We want to find the thickness of a film with (10-11) faces at which MgSiO3 (R-3) attains a mean nearest-neighbour distance of 1.7805 Å, to within 0.0020 Å. This is done with a series of calculations using PET-MAD-S 1.6+D3(BJ) in UPET. For this question we are restricted to runs at 3.9, 7.8, 11.7 and 15.6 Å.

The first run, at 11.7 Å, gives 1.7725 Å. Because the value falls short of the target and one point alone does not reveal the trend, we add a run at 7.8 Å, which yields 1.7592 Å. Since the value moved away from the target, we reverse and try 15.6 Å, which gives 1.7803 Å. This lies within the tolerance of the target, so the search ends here.